# Finding the biaxial strain in the (001) plane that gives ZnS (zinc blende) a chosen phonon-limited hole mobility at 300 K in the strained plane

Calculations with PBEsol in Quantum ESPRESSO are used to answer one question: at which biaxial strain in the (001) plane does ZnS (zinc blende) reach a phonon-limited hole mobility at 300 K in the strained plane of 71 cm²/(V s), within 1 cm²/(V s)? For the mobility, the bands were fitted to HSE06 in VASP, and the electron–phonon couplings come from a GGA in Quantum ESPRESSO. Runs can only be made at -3, -2, -1 and 0 %.

A first calculation at 0 % gives 48 cm²/(V s). The opening run, at one extreme of the settings, fell short of the target. Because of this, only settings on one side are left. We try -1 % next and obtain 58 cm²/(V s). From the last two points, a straight line predicts the target at roughly -2.3 %. At -2 %, the nearest available setting, we get 68 cm²/(V s). The direction was right and the step too short. A run further on, at -3 %, gives 73 cm²/(V s). No available setting meets the target. Between the neighbours -3 % and -2 % the result crosses 71 cm²/(V s), but both miss it by more than the tolerance. The nearer one is -3 %, which gives 73 cm²/(V s). Drawing a straight line between them, we would expect the target at about -2.6 %.